For AlGaIn6N8 (Pm), the question was at which pressure its minimum direct gap would equal 0.81 eV, to within 0.02 eV. Runs with GLLB-SC in GPAW were made to answer it. The structures used here had previously been relaxed with PBE. The calculations were restricted to the settings 0, 3, 6, 9 and 12 GPa, and no other values were accessible.

The search began at 0 GPa, which gave 0.63 eV. Since the first run was at the limit of the range and gave too low a value, every remaining candidate lay on one side of it. The following run used 3 GPa and returned 0.73 eV.

Drawing a straight line through the last two results placed the target near 5.4 GPa. The closest setting available was 6 GPa, and it gave 0.81 eV. The result lay within the tolerance of the target, so the search for 0.81 eV was complete after three runs.

Each run described above appears in the table below, ordered by when it was made.

```json
[
  {"pressure (GPa)": 0, "minimum direct gap (eV)": 0.63},
  {"pressure (GPa)": 3, "minimum direct gap (eV)": 0.73},
  {"pressure (GPa)": 6, "minimum direct gap (eV)": 0.81}
]
```